A target elastic constant C11 among crystals that contain indium

I searched 11 crystals that contain indium for an elastic constant C11 of 27.37 GPa, allowing 6.00 GPa either way, calculating one candidate at a time with PBE in VASP. The table below lists the volume per atom of each candidate, taken from earlier calculations.

| candidate | structure | volume per atom (Å³) |
|---|---|---|
| InAu | CsCl type | 21.5 |
| InI | CsCl type | 38.1 |
| Al4InAs2P3 | R3m | 23.0 |
| Y2Sc2InN5 | I4/mmm | 13.2 |
| ScInNi2 | Heusler | 15.5 |
| ScAl2InN4 | P-42m | 12.8 |
| InP | wurtzite | 26.4 |
| Ga2InAs3 | P6_3mc | 25.7 |
| InBAsN | P3m1 | 15.3 |
| LiInSe | P4/mmm | 25.9 |
| Ga2In3P5 | I-4m2 | 24.1 |

I chose candidates using a trend from earlier results for crystals that contain indium. Within this group, a larger volume per atom is mostly accompanied by a lower elastic constant C11. First I calculated ScAl2InN4 and got 207.27 GPa. The result was above the target, so the next run was InP, with its larger volume per atom of 26.4 Å³. It gave 104.45 GPa. Following a straight line through the last two results leads to a volume per atom of about 36.6 Å³. I ran InI, the nearest remaining candidate at 38.1 Å³, and obtained 30.64 GPa. That is the crystal I was looking for: InI, with 30.64 GPa, found in three runs.